This workflow searches for the biaxial strain in the (11-20) plane that brings the net spin moment per atom of MnBi (NiAs type) to 1.50 μB (tolerance 0.01 μB). Each run is an LDA calculation in Elk. The workflow supports runs at the following settings only: -2.25, -1.5, -0.75 and 0 %.

The first run, at -0.75 %, gives 1.53 μB. The result exceeds the target. To establish the direction, a further run is made at -2.25 %, returning 1.46 μB.

A linear estimate from the last two results puts the target at roughly -1.39 %, so the next run is at -1.5 %. It gives 1.50 μB. This meets the target of 1.50 μB within the tolerance, which concludes the search.